# Which of the crystals of space group C2/c that contain oxygen has the maximum zone-centre phonon frequency without LO shift I need

Among 8 crystals of space group C2/c that contain oxygen, I wanted one with a maximum zone-centre phonon frequency without LO shift of 516 cm⁻¹, to within 20 cm⁻¹. The maximum zone-centre phonon frequency without LO shift was calculated with MACE-MPA-0 in MACE 0.3.16 for one candidate at a time. I collected the mean nearest-neighbour distance of the candidates from earlier calculations in this table:

| candidate | mean nearest-neighbour distance (Å) |
|---|---|
| MgRuO3 | 1.96 |
| CaAg2O2 | 2.13 |
| NaBiO2 | 2.24 |
| AlCuSi2O6 | 1.66 |
| RbBiO2 | 2.31 |
| Na2GeO2 | 2.04 |
| NaMgAlO3 | 1.91 |
| GeSnO3 | 1.85 |

For crystals of space group C2/c that contain oxygen, earlier results point to a pattern: a larger mean nearest-neighbour distance usually comes with a lower maximum zone-centre phonon frequency without LO shift. That is what I went by here.

I began with NaMgAlO3 and got 869 cm⁻¹. Since the result is above the target, I picked NaBiO2, with a larger mean nearest-neighbour distance of 2.24 Å. Its result is 439 cm⁻¹. A straight line through the last two results puts the target at a mean nearest-neighbour distance of about 2.18 Å. The nearest candidate left is CaAg2O2 (2.13 Å), and it gives 494 cm⁻¹. Linear estimate: mean nearest-neighbour distance of about 2.09 Å. Nearest candidate left: Na2GeO2 (2.04 Å), result 499 cm⁻¹. This crystal is the match, and the search is finished after four runs.